Reaching a target density for Al2Ga2InAs5 (Cm) by adjusting the strain along [010] under uniaxial stress

In this example we search for a value of the strain along [010] under uniaxial stress. At that value, the density of Al2Ga2InAs5 (Cm) should be 4.789 g/cm³, give or take 0.005 g/cm³. We use PET-OMAD-S in UPET for every run. Only the following settings can be chosen for a run: -2, -1, 0, +1 and +2 %.

At 0 %, the first calculation yields 4.763 g/cm³. The current value is too low. Here the physics helps, since stretching a crystal usually lowers its density. The next setting is therefore -2 %. It gives 4.811 g/cm³.

The last two runs define a straight line. That line hits the target near -1.1 %. We run at -1 %, the nearest setting, and obtain 4.787 g/cm³. The result at -1 % is 4.787 g/cm³. That lies within the tolerance. The search ends here.